# Progress on a search of crystals that contain cobalt by density

The question is which of 11 crystals that contain cobalt has a density of 8.11 g/cm³, within 0.10 g/cm³. We calculate the density with PBEsol in GPAW 26.7.0, one candidate at a time.

To guide the choice, the table gives the mean atomic mass of every candidate, which we already have.

```json
[
  {"candidate": "Cs2CoAgF6", "structure": "Fm-3m", "mean atomic mass (u)": 54.66},
  {"candidate": "CoGe", "structure": "NiAs type", "mean atomic mass (u)": 65.78},
  {"candidate": "LaCo2Si", "structure": "R-3m", "mean atomic mass (u)": 71.22},
  {"candidate": "CoRu2Si6", "structure": "Immm", "mean atomic mass (u)": 47.73},
  {"candidate": "SrCo2Si2", "structure": "I4/mmm", "mean atomic mass (u)": 52.33},
  {"candidate": "CaCo2O6", "structure": "P-31m", "mean atomic mass (u)": 28.22},
  {"candidate": "CoNiSn8", "structure": "C222", "mean atomic mass (u)": 106.73},
  {"candidate": "ZrCoAs", "structure": "half-Heusler", "mean atomic mass (u)": 75.03},
  {"candidate": "TiCoGe2", "structure": "Pmn2_1", "mean atomic mass (u)": 63.02},
  {"candidate": "VCoSi", "structure": "P-62m", "mean atomic mass (u)": 45.99},
  {"candidate": "Co3MoSi3Ge", "structure": "R3", "mean atomic mass (u)": 53.70}
]
```

Within crystals that contain cobalt, earlier results link a higher mean atomic mass to a higher density in most cases. This relation shapes the choice of candidates.

The search begins with CaCo2O6, with a density of 4.18 g/cm³. That is too low, so the next candidate should have a higher mean atomic mass. We chose ZrCoAs, whose mean atomic mass is 75.03 u, and it gives 7.79 g/cm³. Too low. We therefore moved to a higher mean atomic mass and took CoNiSn8, with 106.73 u. It yields 8.15 g/cm³. The result lies close enough to 8.11 g/cm³, which makes this crystal the one we wanted. The search ended after three runs.